Calculations with PBEsol in the unnamed code are used to identify which of 9 hydrogen interstitials has a defect formation energy of −0.82 eV, within 0.07 eV. The candidates are treated one at a time. Values of the maximum shift of a host atom, known from earlier calculations, are tabulated below for all candidates.

```
candidate   crystal structure                            defect  max. shift of a host atom (Å)
ZnTe              zinc blende  H interstitial, cell of 33 atoms                           1.00
Zr2Hf2TiN5                R3m  H interstitial, cell of 41 atoms                           0.11
CuIrGeS4                 Imma  H interstitial, cell of 29 atoms                           0.18
SrCu2S2                I4/mmm  H interstitial, cell of 46 atoms                           0.25
ScC                 rock salt  H interstitial, cell of 55 atoms                           0.07
AuPd2Te6                P-31m  H interstitial, cell of 28 atoms                           0.40
Hf2AlN               P6_3/mmc  H interstitial, cell of 33 atoms                           0.09
W3Mo2                  I4/mmm  H interstitial, cell of 26 atoms                           0.07
Pt2Sn3               P6_3/mmc  H interstitial, cell of 31 atoms                           0.18
```

Earlier results for hydrogen interstitials show that those with a larger maximum shift of a host atom mostly have a higher defect formation energy. This guides the choice of candidates. The search begins with the H interstitial in CuIrGeS4, which gives 1.15 eV. With the value too high, the H interstitial in ScC is chosen next for its smaller maximum shift of a host atom of 0.07 Å. Its result is −0.81 eV. This candidate meets the target of −0.82 eV: the H interstitial in ScC gives −0.81 eV. The search required two runs.